At which share of Ni replaced by Zn does the net spin moment per atom of TiNi4SiO8 (F-43m) reach 0.144 μB, within 0.020 μB? We answer this with calculations using PBE in CP2K. The geometry of each crystal comes from an earlier relaxation with PBEsol, a separate method. Runs are available at 0, 25, 50 and 75 % and at no other settings.

To begin, we try 0 %. The result is 0.571 μB. The value from the first run, made at the end of the range, is too high. The remaining settings all lie on one side, so 25 % comes next. It yields 0.429 μB. Drawing a straight line through the last two results, we expect the target near 75 %. We run at 75 %, the closest setting we can use, and get 0.143 μB. That result is close enough to 0.144 μB, and we can stop.